The aim is to find the pressure at which GeSnTeS (P4/mmm) has a lattice parameter c of 5.730 Å, to within 0.010 Å. I use r2SCAN in GPAW 26.7.0. Available settings: 0, 2, 4 and 8 GPa. Calculations at other settings are not possible.

Starting at 0 GPa, I get 5.824 Å.

So far the result is too high. Because pressure usually shortens the lattice parameters, the next run used 4 GPa. It gives 5.707 Å.

The results at 0 GPa and 4 GPa bracket the target. I try 2 GPa in between and get 5.762 Å.

The search ends without a match. Results for 2 GPa and 4 GPa, adjacent settings, fall on either side of 5.730 Å, and both are outside the tolerance. 4 GPa comes closest at 5.707 Å. Interpolating linearly between them, I estimate the target setting at about 3.2 GPa.